## Finding the pressure at which AlBN2 (P-6m2) reaches a target lattice parameter a

To find the pressure at which the lattice parameter a of AlBN2 (P-6m2) is 2.8578 Å, within 0.0007 Å, I ran a series of calculations with r2SCAN+D3(BJ) in GPAW. Runs are possible only at 0, 1, 2 and 4 GPa, so that is the set of settings to choose from.

At 0 GPa, the first calculation came out at 2.8616 Å. The value so far was too high, and since pressure usually shortens the lattice parameters, the next setting had to lie on the side that corrects this. I chose 2 GPa, which gave 2.8544 Å. The last two runs, joined by a straight line, point to about 1.1 GPa. I ran the nearest setting available, 1 GPa, which came out at 2.8579 Å. Since this lies within the tolerance, the search was complete after three runs.